# Screening crystals of three elements for a target minimum direct gap

To find a crystal among 9 crystals of three elements whose minimum direct gap equals 0.880 eV within 0.200 eV, we calculated the minimum direct gap candidate by candidate using r2SCAN+D3(BJ) in VASP. The crystal structures used in these calculations had been relaxed beforehand with PBE.

For all candidates, the mean atomic mass is available in advance and is summarized below.

| candidate | structure | mean atomic mass (u) |
|---|---|---|
| Rb5AgSe3 | P-62m | 85.79 |
| LaBiTe3 | Cmcm | 146.14 |
| In2SeS2 | C2 | 74.55 |
| Li2ClF | P4/mmm | 17.08 |
| Ga3As2P | P3m1 | 65.00 |
| Al4GaP5 | I-4 | 33.25 |
| AlB5N6 | P3m1 | 13.76 |
| Si2SnO6 | C2 | 30.10 |
| Li4BrCl3 | R-3m | 26.75 |

Among crystals of three elements, earlier results indicate that a higher mean atomic mass is mostly accompanied by a smaller minimum direct gap. This relation was used to select the next candidate.

The first candidate, Al4GaP5, gives a minimum direct gap of 2.414 eV. As the value lies above the target, the search continued with Ga3As2P, which has a higher mean atomic mass of 65.00 u and gives 0.963 eV. With agreement within the tolerance, this crystal is the one sought, found after two runs.